At what pressure does In2B4P3N3 (Amm2) reach a band gap of 0.152 eV, to within 0.060 eV? To find out, we run r2SCAN+rVV10 calculations in VASP 6.6.1 at several settings. The structures used here were relaxed beforehand with PBE+D3(BJ). Calculations are possible at 0, 2, 4 and 8 GPa, and at no other settings.

We start at 0 GPa and get 0.652 eV. With the first run at the end of the range already too high, every remaining candidate lies on one side. The workflow picks 4 GPa and obtains 0.305 eV. The direction is right and the step was too short. Going on to 8 GPa, we get 0.000 eV. The closest result is 0.000 eV, from 8 GPa, but it is still outside the tolerance. The target 0.152 eV lies between the results for the neighbouring settings 4 GPa and 8 GPa, and a linear estimate places it at about 6.0 GPa.